The goal is to find which of 12 crystals that contain selenium has a density of 4.2 g/cm³, within 0.1 g/cm³. The density is calculated with PET-MAD-S 1.6 in UPET, one candidate at a time.

Each candidate has a known mean atomic mass. These values are given below.

| candidate | structure | mean atomic mass (u) |
|---|---|---|
| AlGaSe2 | I4/mcm | 64 |
| Be3CdSeS3 | Amm2 | 39 |
| MgPb2Se3 | P-3m1 | 113 |
| CdSe2 | Pa-3 | 90 |
| ZrTiSe4 | R-3m | 76 |
| Ga2Se3 | Imm2 | 75 |
| MgHgTeSe | R3m | 108 |
| HfMoSe5 | I4mm | 96 |
| MgZnSe2 | P3m1 | 62 |
| AlCd2AgSe4 | Amm2 | 84 |
| RuSe2 | Pa-3 | 86 |
| Mg3ZnSeS3 | Pmm2 | 39 |

We use a trend to guide the search. For crystals that contain selenium, earlier results link a higher mean atomic mass to a higher density in most cases.

The first crystal to be calculated is MgHgTeSe. It gives 5.8 g/cm³. The value lies above the target. A crystal with a lower mean atomic mass is therefore next. This is AlCd2AgSe4, at 84 u. The result is 5.2 g/cm³. The last result is above the target. So I looked for a lower mean atomic mass. AlGaSe2 has a mean atomic mass of 64 u and gives 4.4 g/cm³. From the last two results, a straight line points to a mean atomic mass near 59 u. Among those left, MgZnSe2 has the closest value, 62 u. The calculation gives 4.2 g/cm³. This crystal meets the target. No further candidates need to be checked.